## Worked example: finding the share of O replaced by S at which ZnPt3O6 (Cmmm) reaches a chosen density

Here is a search problem. For ZnPt3O6 (Cmmm), at which share of O replaced by S does the density come to 7.516 g/cm³ within 0.020 g/cm³? The runs use SevenNet-0 in SevenNet. For this exercise, a calculation can be done at 0, 16.7, 66.7, 83.3 and 100 %, but not in between or beyond these values.

We start at 0 %. The result is 10.590 g/cm³. We began at one end of the range and got a value above the target. The search can only continue in one direction now. Trying 66.7 % gives 8.396 g/cm³. The last two runs define a straight line that meets the target at around 93 %. At 100 %, the closest setting, we get 7.474 g/cm³. The results at 66.7 % and 100 % lie on either side of the target. A run at 83.3 %, between them, gives 7.578 g/cm³. No setting meets the target. The neighbouring settings 83.3 % and 100 % give results on either side of 7.516 g/cm³, yet both miss the tolerance. Of the two, 100 % comes closest with 7.474 g/cm³. Drawing a straight line between them, we would expect the target at about 93 %.